Searching crystals that contain molybdenum for a target minimum direct gap

We search 12 crystals that contain molybdenum for one with a minimum direct gap of 1.28 eV within 0.02 eV, calculating the minimum direct gap with WC in FLEUR MaX-R8.1 for one candidate at a time. We use crystal structures that were previously relaxed with PBE+D3(BJ).

The table collects the mean atomic mass of the candidates, which we know before starting.

```
candidate,structure,mean atomic mass (u)
WMoS4,Cm,68.01
MoS2,R3m,53.36
MoTeS,R3m,85.20
Mo2SeS3,P3m1,61.18
MoTeSe,P6_3mc,100.84
MoSe2,P6_3/mmc,84.63
MoSeS,R3m,68.99
Mo2TeSe3,P-3m1,92.74
WMoSeS3,P3m1,75.82
MoS2,P6_3/mmc,53.36
MoSeS,P6_3mc,68.99
MoTeSe,R3m,100.84
```

Earlier results for crystals that contain molybdenum show that those with a higher mean atomic mass mostly have a smaller minimum direct gap, and this trend guides the choice among the candidates.

Starting with MoSe2, we find a minimum direct gap of 1.46 eV.

The value exceeds the target, and we choose MoTeSe (P6_3mc), whose mean atomic mass is higher at 100.84 u. It gives 1.30 eV.

This crystal meets the requirement, and no further candidates need checking.